The task is to find which of 11 crystals that contain nitrogen has a Debye temperature of 748.3 K, within 20.0 K. The Debye temperature is calculated for one candidate at a time, with MACE-MPA-0 in MACE.

Known values of the mean atomic mass for the candidates are these.

```
candidate   structure  mean atomic mass (u)
TiNbN2          P-3m1                 42.20
Sc4AlIn3N8         Pm                 41.46
Hf4Ru2BN        P-3m1                117.61
YAl5N6           C2/m                 25.65
Ga6P5N           P31m                 48.93
ZrHf7N8         P-6m2                 90.79
Ga6As4PN           Pm                 63.58
Ca3BiN          Pm-3m                 68.64
V3CN2            Amm2                 32.14
Ti6NO2          P-31m                 37.02
Nb4CN3             Cm                 53.21
```

Earlier results cover crystals that contain nitrogen. In them, a lower Debye temperature usually accompanies a higher mean atomic mass. That trend guides which candidate comes next.

The search starts with YAl5N6. The result is 867.7 K. Too high. The next pick is TiNbN2, whose mean atomic mass is higher, at 42.20 u. The result is 738.9 K. This is the crystal sought. The search is complete.